## Identifying a crystal with a target band gap among crystals of space group Pbam

The task was to identify which of 11 crystals of space group Pbam has a band gap of 3.49 eV within 0.10 eV. The band gap was computed successively for individual candidates with r2SCAN in GPAW 26.7.0.

Earlier calculations provide the formation energy for all candidates, as summarised below.

| candidate | formation energy (eV/atom) |
|---|---|
| Ta2O5 | -2.96 |
| Nb2Pd3S8 | -0.85 |
| Zn2SiO4 | -2.05 |
| Ca5Ga2As6 | -1.13 |
| PbZrO3 | -2.72 |
| Ca2SnO4 | -2.72 |
| Ca2GeO4 | -2.66 |
| Nb2Pd3Se8 | -0.73 |
| Ca2HfO4 | -3.51 |
| Ta2S5 | -0.86 |
| Nb2Pd3Te8 | -0.50 |

Earlier results for crystals of space group Pbam show that those with a higher formation energy mostly have a smaller band gap. This trend was used to guide the choice among the candidates. We began with Nb2Pd3S8, for which the band gap is 0.81 eV. Since the result is too low, Ca2SnO4, whose formation energy is lower at -2.72 eV/atom, was calculated next, giving 3.49 eV. This agrees with the target of 3.49 eV within the tolerance, so this crystal is the one sought, identified after two runs.